Dependence of the volume per atom of InTe (I4/mcm) on biaxial strain in the (100) plane

The aim is to find the biaxial strain in the (100) plane at which the volume per atom of InTe (I4/mcm) reaches 32.62 Å³, within 0.05 Å³. This is determined by calculations with r2SCANh in the unnamed code. No settings other than -2.4, -1.6, -0.8 and 0 % are accessible to calculation.

The first run, at 0 %, gives 33.24 Å³.

At this stage the result was too high. It is known that stretching a crystal usually gives it more volume. Accordingly, the search moved to −1.6 %, where the calculated value was 32.62 Å³. As this is within the tolerance of the target value, no further runs were made. The search required two runs.